To determine which of 12 films that contain boron has a maximum atomic spin moment of 2.40 μB (tolerance 0.09 μB), successive r2SCAN calculations were performed in VASP, one candidate at a time. All calculations were carried out on structures relaxed beforehand with PBEsol. The table below gives the density of states near the Fermi level of every candidate as known from previous calculations.

| candidate | crystal structure | film | DOS within 0.2 eV of the Fermi level (states/eV per atom) |
|---|---|---|---|
| MnB(001) | Pnma | 4.1 Å | 0.58 |
| Fe2MoB4(001) | Immm | 18.8 Å | 0.38 |
| CrB2(10-11) | P6/mmm | 3.9 Å | 0.34 |
| Mn2B(100) | I4/mcm | 7.5 Å | 0.64 |
| FeB4(010) | Pnnm | 7.9 Å | 0.30 |
| FeNiB(110) | Fmmm | 3.6 Å | 0.66 |
| FeNiB2(010) | P2_1/m | 4.5 Å | 0.43 |
| Fe3NiB4(001) | – | 8 Å, Ni at the surface | 0.39 |
| FeB(001) | – | 8 Å, Fe at the surface | 0.44 |
| AlFe2B2(100) | Cmmm | 5.8 Å | 0.54 |
| Fe4B3(001) | C2/c | 11.1 Å | 0.49 |
| Cr3W2B10(11-20) | – | 7 Å, W at the surface | 0.36 |

The selection relied on a trend seen in earlier results for films that contain boron, in which a higher density of states near the Fermi level usually accompanies a larger maximum atomic spin moment.

The initial candidate was MnB(001), whose maximum atomic spin moment came out at 3.45 μB. With the result above the target, the search moved to FeNiB2(010), whose density of states near the Fermi level is lower at 0.43 states/eV per atom, and obtained 2.17 μB. Linear estimation from the two most recent results points to a density of states near the Fermi level of about 0.46 states/eV per atom. Among the remaining crystals, FeB(001), with 0.44 states/eV per atom, is closest and gave 2.45 μB. As the value lies within the tolerance, this is the crystal sought, found after three runs.